## A screen of crystals of four elements by effective electron mass

Out of 12 crystals of four elements, which one has an effective electron mass of 0.31 mₑ (within 0.01 mₑ)? To find out, we calculated the effective electron mass for the candidates one after the other, using PBE+D3(BJ) in VASP 6.6.1. Before these calculations, the crystal structures had been relaxed with PBEsol. Earlier calculations give us the band gap of each candidate, listed in the following table.

```
candidate,structure,band gap (eV)
Cd3HgSe2S2,Pmm2,0.36
SiGe2SnO8,Imm2,1.77
La4AlGa3O12,R-3,4.24
LiCd5O3F5,R3m,0.87
Zn4TeSeS2,P3m1,0.45
Al3InHg2Te8,C2,0.91
GeSnSeS3,P1,1.81
MgZn3TeS3,P3m1,0.41
CsRbPb2I6,P4/mmm,1.23
MgCdSeS,Cm,1.63
Cs2Pb2Br3Cl3,R-3m,1.72
Al2Ga3InAs6,P31m,0.48
```

Our choice was guided by earlier results for crystals of four elements, where those with a larger band gap mostly also have a larger effective electron mass.

First we calculated Zn4TeSeS2: 0.13 mₑ.

The value is below the target, so we picked GeSnSeS3, which has a larger band gap (1.81 eV). Its result is 0.31 mₑ.

This crystal fits the target of 0.31 mₑ, and the search ends after two runs.